Finding the share of Ni replaced by Pt at which ScNi5 (P6/mmm) reaches a target Poisson's ratio

For ScNi5 (P6/mmm), which share of Ni replaced by Pt brings the Poisson's ratio to 0.348? We accept a result within 0.003. Calculations are done with MACE-MPA-0, using MACE 0.3.16. The available settings are 20, 60, 80 and 100 %. No other values can be run.

The first run is at 100 %. It gives 0.361. The first run used the setting at one end of the range, and its value came out too high. Only settings on one side remain, so 60 % is next. It gives 0.346.

That is close enough to 0.348. We stop here. Interpolated between runs: 0.348 at about 65.3 %.